The task is to find the thickness of a film with (110) faces that brings the electron affinity of LiCl (rock salt) to 1.539 eV within 0.007 eV. To this end, calculations were performed with RPBE in PySCF. The geometries were not relaxed in the present calculations. They had been relaxed earlier with PBE. Calculations can be carried out only at the following settings: 3.6, 9.1, 14.6 and 20 Å.

The initial run was made at 9.1 Å and produced 1.585 eV.

The value exceeds the target, but from one run it cannot be told which way to go. A second calculation at 3.6 Å was carried out for this reason and yielded 1.755 eV.

The last step went in the wrong direction, so the next run was made on the other side, at 20 Å. It gave 1.525 eV.

Since the target falls between the values obtained at 9.1 Å and 20 Å, an intermediate setting, 14.6 Å, was chosen next. The result was 1.543 eV.

The search is therefore complete, having required four runs in total.

The table below gives the complete record of runs, arranged in the order in which they were made.

```
thickness (Å)  electron affinity (eV)
9.1                             1.585
3.6                             1.755
20                              1.525
14.6                            1.543
```